**Band gap among crystals that contain chlorine**

Among 14 crystals that contain chlorine, which one has a band gap of 2.51 eV, within 0.20 eV? Calculations with HSE06@PBE in GPAW check one candidate at a time. The geometries used here were relaxed with another method, rev-vdW-DF2.

The mean atomic mass of each candidate is already known:

| candidate | structure | mean atomic mass (u) |
|---|---|---|
| K2ICl | Amm2 | 60.14 |
| LiCl | I4/mmm | 21.20 |
| SnCl2 | Pnma | 63.20 |
| CaSnCl4 | P4/nmm | 50.10 |
| PdBrCl | P2/c | 73.92 |
| SrGeCl4 | P4/nmm | 50.34 |
| CaCl2 | R-3m | 36.99 |
| Ga2NCl | Pmn2_1 | 47.23 |
| AgCl | Cmcm | 71.66 |
| GaInBr2Cl2 | C2/m | 69.21 |
| BiSeCl | P6_3mc | 107.80 |
| CaGeCl4 | P4/nmm | 42.42 |
| CdGe2Cl6 | P-3m1 | 52.26 |
| PdCl2 | C2/c | 59.11 |

Earlier results for crystals that contain chlorine show that a higher mean atomic mass mostly goes with a smaller band gap. We use this to choose.

Start with LiCl. The result is 6.96 eV. The value is too high. A higher mean atomic mass should help, so we try PdBrCl (73.92 u). It gives 1.79 eV. A linear estimate from the last two results gives a mean atomic mass of about 66.58 u. The closest remaining candidate is GaInBr2Cl2 (69.21 u). Its result is 2.65 eV. So this is the crystal we wanted. It meets 2.51 eV.